The search covers 13 cadmium-doped crystals, with the goal of a change in volume per atom of 3.19 % to within 0.20 %. Candidates are calculated one by one with SevenNet-l3i5 as implemented in SevenNet 0.13.0.

From earlier calculations, the distance to the site's neighbours is known for every candidate. The values are shown below.

| candidate | crystal structure | defect | mean distance to neighbours (Å) |
|---|---|---|---|
| MnCu2SnS4 | I-42m | Cd-doped, cell of 32 atoms | 2.55 |
| GaBO3 | R-3c | Cd-doped, cell of 40 atoms | 2.05 |
| AlIn3N4 | P-43m | Cd-doped, cell of 32 atoms | 2.27 |
| Ni2AuSn | P4/mmm | Cd-doped, cell of 32 atoms | 2.81 |
| AlInAs2 | P-4m2 | Cd-doped, cell of 32 atoms | 2.66 |
| ZnAl2O4 | spinel | Cd-doped, cell of 56 atoms | 2.23 |
| In2Au3Pd6Bi | I4/mmm | Cd-doped, cell of 24 atoms | 3.02 |
| MgZnGe2O6 | R3 | Cd-doped, cell of 40 atoms | 2.28 |
| ZnGeAs2 | I-42d | Cd-doped, cell of 32 atoms | 2.63 |
| GaAlN2 | P3m1 | Cd-doped, cell of 32 atoms | 2.18 |
| LaYAlGaO6 | R3 | Cd-doped, cell of 40 atoms | 2.22 |
| Li | R-3m | Cd-doped, cell of 48 atoms | 3.00 |
| GaTlTe2 | I4/mcm | Cd-doped, cell of 32 atoms | 2.87 |

Among cadmium-doped crystals, a larger distance to the site's neighbours has mostly gone with a smaller change in volume per atom in earlier results, and the search makes use of this.

The search begins with Cd-doped GaTlTe2, and the calculation gives 0.75 %.

This is too low, so the next candidate should have a smaller distance to the site's neighbours: Cd-doped MnCu2SnS4, with 2.55 Å. It gives 2.67 %.

Because the last result is too low, the search moves to a crystal with a smaller distance to the site's neighbours, namely Cd-doped MgZnGe2O6 (2.28 Å). The result is 2.42 %.

The result for Cd-doped MgZnGe2O6 moved away from the target, against the rule of thumb, so the distance to the site's neighbours is not the only factor that matters. The search continues. Since the result is below the target, a crystal with a smaller distance to the site's neighbours is chosen next. This is Cd-doped LaYAlGaO6, whose distance to the site's neighbours is 2.22 Å, and its result is 5.33 %.

From the last two results, a linear estimate puts the target at a distance to the site's neighbours of about 2.26 Å. The best match among the remaining candidates is Cd-doped AlIn3N4, with 2.27 Å. It gives 3.03 %.

That result is within the tolerance, so this is the crystal that was sought.